# Among crystals that contain oxygen, a crystal with the right band gap

Calculations with PBE in the unnamed plane-wave code, one candidate at a time, are used to find which of 12 crystals that contain oxygen has a band gap of 2.297 eV, allowing 0.100 eV.

For every candidate, the formation energy is known from previous calculations, as the following table shows.

| candidate | structure | formation energy (eV/atom) |
|---|---|---|
| BaSrTi2O6 | Fm-3m | −3.110 |
| GeFe2O4 | spinel | −1.230 |
| InOF | Fddd | −1.980 |
| YAl6InO12 | P1 | −2.787 |
| Sr2TiRuO6 | I4/m | −2.479 |
| Hf3SnO8 | P-4m2 | −2.919 |
| Ba2Ti3PbO9 | P3m1 | −2.832 |
| Ag2O3 | Fdd2 | 0.027 |
| Ca2ScVO6 | I4/m | −2.929 |
| VSeO5 | Pnma | −1.270 |
| La2YAl3O9 | P4/mmm | −3.232 |
| SrNd4PbO8 | Amm2 | −2.874 |

For crystals that contain oxygen, previous calculations show that those with a higher formation energy usually have a smaller band gap, and the search makes use of this trend. The first candidate is GeFe2O4, and its band gap comes out at 0.000 eV. The result falls short, which calls for a crystal with a lower formation energy. The choice falls on Ca2ScVO6, at −2.929 eV/atom, and the calculation gives 1.597 eV. Being too low, the result points towards a lower formation energy, so La2YAl3O9 is tried next. Its formation energy is −3.232 eV/atom, and it yields 3.225 eV. A straight line through the last two results puts the target at a formation energy of about −3.059 eV/atom. Of the crystals left, BaSrTi2O6 comes closest with −3.110 eV/atom, and it gives 1.810 eV. After four runs, the search ends without a match. Judging by the results gathered so far and the rule that steered the search, the crystal we are looking for should have its formation energy somewhere between −3.232 eV/atom and −3.110 eV/atom, yet none of the candidates still untried falls in that window. The nearest result came from BaSrTi2O6, at 1.810 eV.